**Volume per atom of NiSi2 (fluorite) as a function of share of Ni replaced by Pd**

The question is which share of Ni replaced by Pd gives NiSi2 (fluorite) a volume per atom of 14.389 Å³, allowing 0.100 Å³. It is settled by HSE06 calculations in the unnamed plane-wave code. Runs exist for 0, 25, 50, 75 and 100 % only.

At 25 %, the starting point, the result is 13.747 Å³. This is too low. A single run does not show which way to go, so a second run is made at 50 %. It gives 14.364 Å³. Here the result is close enough to 14.389 Å³ to fall within the tolerance, which ends the search.